Searching crystals that contain indium for a given volume per atom

Out of 14 crystals that contain indium, we want the one with a volume per atom of 18.07 Å³, within 0.90 Å³. Candidates are calculated in turn with SevenNet-l3i5, using SevenNet. Here is the mean atomic mass of every candidate, which we know beforehand.

| candidate | mean atomic mass (u) |
|---|---|
| Al2InAsN2 (P3m1) | 45.3 |
| In3Sb2P (Pmm2) | 103.2 |
| InP (NiAs type) | 72.9 |
| Cr3InN4 (Pm-3m) | 40.9 |
| InPt5As (P4/mmm) | 166.4 |
| GaInO3 (R3c) | 46.5 |
| Ga2In3As5 (Imm2) | 85.9 |
| Ga4In2As5P (Pm) | 76.2 |
| GaIn5N6 (Cm) | 60.7 |
| In3AuAs3P (Amm2) | 99.6 |
| InRuSn4 (I4/mcm) | 115.1 |
| AlIn3Bi4 (P-43m) | 150.9 |
| In2CdSiO6 (P-6m2) | 46.6 |
| GaInN2 (P3m1) | 53.1 |

Earlier results for crystals that contain indium show that those with a higher mean atomic mass mostly have a larger volume per atom. We use this to choose the next candidate.

We start with In2CdSiO6: 13.17 Å³.

Too low, which points to a higher mean atomic mass. InP, at 72.9 u, gives 21.73 Å³.

From the last two results, a straight line gives a mean atomic mass of about 61.7 u. Closest among the rest is GaIn5N6 at 60.7 u, which gives 15.34 Å³.

So here is where the search ends. Going by the results so far and the rule we searched with, the crystal we want should have a mean atomic mass between 60.7 u and 72.9 u. None of the untried candidates falls in that window. The closest we got was GaIn5N6, at 15.34 Å³.